# Locating the biaxial strain in the (0001) plane that gives W4Se5S3 (P3m1) a chosen volume per atom

This brief seeks the biaxial strain in the (0001) plane that brings the volume per atom of W4Se5S3 (P3m1) to 17.37 Å³ within 0.06 Å³, using GFN1-xTB in tblite 0.8.0. Only the following settings can be calculated: -2, -1, 0, +1 and +2 %.

At 0 %, the first result is 18.03 Å³. Current value: too high. As stretching a crystal usually gives it more volume, the search turns to -1 %, which returns 17.73 Å³.

A straight line through the last two runs reaches the target at about -2.2 %. The nearest available setting is -2 %, which gives 17.41 Å³. That meets the target of 17.37 Å³ within the tolerance, and the search stops after three runs.

Table of runs, in order of execution:

| strain (%) | volume per atom (Å³) |
|---|---|
| 0 | 18.03 |
| -1 | 17.73 |
| -2 | 17.41 |